Calculations with PBEsol in VASP are used to find the biaxial strain in the (001) plane at which Ta3NbO10 (Pm) attains a mean nearest-neighbour distance of 1.9152 Å, to within 0.0010 Å. Calculations are available only at the settings -3.6, -2.4, -1.2 and 0 %.

The opening run is made at -2.4 % and gives 1.9037 Å. It is known that stretching a crystal usually moves its atoms apart. As the result so far is too low, the search moves to 0 %, where the value is 1.9312 Å. By a linear estimate through the last two points, the target lies at about -1.4 %. The next run therefore uses -1.2 % and gives 1.9149 Å. The result therefore matches the target of 1.9152 Å within the tolerance, and no further runs are needed.